## Screening crystals that contain carbon for a chosen heat capacity at 300 K

Aim of this series: pick out, from 11 crystals that contain carbon, a crystal with a heat capacity at 300 K of 17.85 J/(K·mol of atoms) within 0.20 J/(K·mol of atoms), calculating one candidate at a time with PET-OMAD-S in UPET 0.3.1. Listed below is the mean atomic mass of each candidate, known in advance.

\begin{tabular}{lr}
\hline
candidate & mean atomic mass (u) \\
\hline
TiC (rock salt) & 29.94 \\
ZrTa2C3 (I4/mmm) & 81.53 \\
Y3InC (Pm-3m) & 78.71 \\
Sc3PbC (Pm-3m) & 70.82 \\
Ti3TaC4 (Pm-3m) & 46.57 \\
YRh3C (Pm-3m) & 81.93 \\
HfTi2CN2 (I4/mmm) & 52.37 \\
TiNbC2 (P-6m2) & 41.20 \\
NbC (rock salt) & 52.46 \\
TiTaCN (P4/mmm) & 63.71 \\
YNi2B2C (I4/mmm) & 39.99 \\
\hline
\end{tabular}

Guide for the choice: in earlier results for crystals that contain carbon, those with a higher mean atomic mass mostly also had a higher heat capacity at 300 K.

1. Started with TiTaCN, which gave 18.56 J/(K·mol of atoms).
2. To bring the value down toward the target, a lower mean atomic mass was tried: NbC, at 52.46 u, which gave 19.34 J/(K·mol of atoms).
3. For NbC, the result moved away from the target, against the expected trend. The mean atomic mass alone did not settle it. The search was continued. Since the value was too high, the next candidate needed a lower mean atomic mass. TiNbC2, at 41.20 u, was run and gave 17.95 J/(K·mol of atoms).

That matched the target of 17.85 J/(K·mol of atoms) within the tolerance, and the search among crystals stopped here.